We are looking among 14 crystals with the antifluorite structure for one with a Debye temperature of 518.90 K, to within 20.00 K. Each candidate is calculated separately with PBEsol in VASP 6.6.1. Below is the mean atomic mass of each candidate, known before the search starts.

| candidate | mean atomic mass (u) |
|---|---|
| Be2Ge | 30.2 |
| Rb2S | 67.7 |
| Ca2Pb | 95.8 |
| In2Cu | 97.7 |
| Li2Te | 47.2 |
| Ga2Pd | 82.0 |
| Na2O | 20.7 |
| Be2C | 10.0 |
| Li2S | 15.3 |
| Al2Pd | 53.5 |
| Al2Ru | 51.7 |
| Cd2C | 78.9 |
| In2Sn | 116.1 |
| In2Au | 142.2 |

A useful guide for crystals with the antifluorite structure: in earlier results, a higher mean atomic mass mostly came with a lower Debye temperature. We choose candidates with this in mind.

We start with Be2C, which gives 1682.59 K.

The result is above the target. We move to a higher mean atomic mass and pick In2Sn (116.1 u), which gives 120.16 K.

A straight line through the last two results puts the target at a mean atomic mass of about 89.0 u. Of the candidates left, Ca2Pb comes nearest (95.8 u), and it gives 213.60 K.

The linear estimate says a mean atomic mass of about 29.5 u. We pick Be2Ge, whose mean atomic mass of 30.2 u is the closest available, and obtain 522.65 K.

That meets the target of 518.90 K within the tolerance, and the search stops here.